Finding the pressure that gives GaIn3As4 (Amm2) the wanted density

At what pressure does the density of GaIn3As4 (Amm2) come to 5.413 g/cm³, within 0.030 g/cm³? This is settled by calculations with MACE 0.3.16 using MACE-MPA-0. Calculations are available only at 0, 2, 4, 6 and 8 GPa, so the answer has to be drawn from these settings.

The search begins at 0 GPa, where the result is 5.237 g/cm³.

The result so far was too low, and since pressure raises the density, the next run used 4 GPa, which gave 5.590 g/cm³.

Linear estimation from the two most recent results places the target near 2.0 GPa. The closest setting on offer is 2 GPa, where the result is 5.423 g/cm³.

Since this meets the target of 5.413 g/cm³ within the tolerance, the search ended here, having required three runs in all.